Searching crystals with the half-Heusler structure for a target lattice parameter a

One at a time, 11 crystals with the half-Heusler structure are calculated with PET-OMat-S in UPET until one shows a lattice parameter a of 6.17 Å, within 0.04 Å. Already known for each candidate is the mean atomic mass, given in the following table.

```
candidate  mean atomic mass (u)
HfCoSb                      120
HfMoSi                      101
ScPtSb                      121
GdPtBi                      187
ScPdSb                       91
TiCoAs                       61
CePtBi                      181
RuWSi                       104
NiSiAs                       54
ScNiSb                       75
MnPtP                        94
```

Among crystals with the half-Heusler structure, a higher mean atomic mass has mostly gone with a larger lattice parameter a in earlier results, and this guides the search.

The search starts with NiSiAs, which gives 5.68 Å.

The value falls short, so the choice falls on a higher mean atomic mass: HfMoSi (101 u) yields 6.17 Å.

Since this is within the tolerance of the target value, this crystal is the one that was looked for, found after two runs.